Which strain along [100] under uniaxial stress gives Cd3TeS2 (Cmc2_1) a band gap of 1.40 eV, within 0.01 eV? This is determined with r2SCAN in VASP 6.6.1. The available settings are limited to 0, +1.2, +2.4 and +3.6 %.

Starting at 0 % gives 1.44 eV.
Run one, at the limit of the range, gave too high a value, which leaves the settings on one side. Of these, +2.4 % is next and yields 1.38 eV.
By a straight line through the last two runs, the target lies near +1.6 %. At +1.2 %, the nearest available setting, the result is 1.41 eV.
The result is within the tolerance, and the search stops.